# Search among crystals that contain zinc for a given band gap

Target: a band gap of 1.192 eV, within 0.060 eV, among 11 crystals that contain zinc. Candidates are run one by one with LDA in Quantum ESPRESSO 7.5. All crystal structures had first been relaxed with PBE. The table gives the known mean atomic mass for every candidate.

| candidate | mean atomic mass (u) |
|---|---|
| Mg2ZnS3 (P3m1) | 35 |
| MgZnCdS3 (P3m1) | 50 |
| Y2ZnPt (P4/mmm) | 110 |
| ZnCdTeSe (R3m) | 96 |
| ZnCr2Se4 (spinel) | 69 |
| MgZn2CdTe4 (Cm) | 97 |
| Zn2SeS (P3m1) | 60 |
| Mg2ZnCdO4 (P4mm) | 36 |
| ZnCdSe2 (P3m1) | 84 |
| Zn3In2 (R-3m) | 85 |
| Zn8Te3Se3S2 (Pm) | 75 |

Earlier results show a pattern for crystals that contain zinc. Those with a higher mean atomic mass mostly have a smaller band gap, which guides the next pick.

1. The search starts with ZnCdTeSe, which gives 0.370 eV.
2. To bring the value up, ZnCr2Se4 follows, whose mean atomic mass of 69 u is lower. Result: 0.000 eV.
3. This runs against the rule of thumb: ZnCr2Se4 lands further from the target. Mean atomic mass is not the only factor. To bring the value up, Mg2ZnS3 follows, whose mean atomic mass of 35 u is lower. Result: 2.288 eV.
4. A straight line through the last two results puts the target at a mean atomic mass of about 51 u. Of those left, MgZnCdS3 comes nearest (50 u) and gives 1.376 eV.
5. The last two results, on a straight line, call for a mean atomic mass near 53 u. Zn2SeS comes closest with 60 u and gives 1.154 eV.

This is the crystal the search was for, and no further candidate is checked.